For MgZnSn2O6 (R3), I searched for the pressure that gives a minimum direct gap of 4.026 eV within 0.010 eV, using HSE06@PBE in GPAW. Before these calculations, all crystal structures were relaxed with PBEsol. There are no runs outside 0, 2, 4, 6 and 8 GPa, so intermediate settings cannot be checked.

I began at 0 GPa and got 3.880 eV.

Too low at the extreme setting means the remaining settings are all on one side. The next run uses 2 GPa and returns 3.956 eV.

From a linear estimate the target lies at about 3.8 GPa, so next is 4 GPa, the closest available. It gives 4.028 eV.

This meets the target within the tolerance. Total: three runs.